Among 13 point defects in crystals that contain selenium, we looked for a maximum gap near the Fermi level of 1.05 eV, within 0.03 eV. The maximum gap near the Fermi level was computed with r2SCAN+rVV10 in VASP for one candidate at a time.

For each candidate, the change in volume per atom is known from earlier calculations, as shown in the following table.

```
candidate	crystal structure	defect	change in volume (%)
PbSe	rock salt	As-doped, cell of 32 atoms	-1.232
SnSb2Te2Se2	R3m	Li-doped, cell of 28 atoms	-2.129
Ge4TeSeS2	Pm	25% N	-4.184
GeSe	Pnma	12.5% Pt	-2.859
MgZnSe2	P3m1	25% Ga	0.561
Sn3SeS5	P3m1	Te-doped, cell of 36 atoms	2.157
SnSe2	CdI2 type	Mo-doped, cell of 27 atoms	-1.586
Ge7SnSe8	Cm	Bi-doped, cell of 32 atoms	0.851
HfPt2SnSe8	P2/m	Ga-doped, cell of 24 atoms	-1.512
In2SeS	P-6m2	25% Hg	-1.110
SnBiSbSe4	R3m	As-doped, cell of 28 atoms	-1.561
BiSb3Se6	R3m	Ge-doped, cell of 30 atoms	-2.006
Ge4Se3S	Pm	Al-doped, cell of 32 atoms	-0.333
```

We guided the choice by a trend seen in earlier results for point defects in crystals that contain selenium. Those with a larger change in volume per atom mostly show a larger maximum gap near the Fermi level.

Li-doped SnSb2Te2Se2 was calculated first. It gives 0.24 eV. The value is too low. The next candidate, Bi-doped Ge7SnSe8, has a larger change in volume per atom of 0.851 % and gives 0.73 eV. To raise the result, we chose Te-doped Sn3SeS5, whose change in volume per atom is larger (2.157 %). This gives 1.05 eV. Its value matches 1.05 eV within the tolerance, so this crystal is the one we looked for.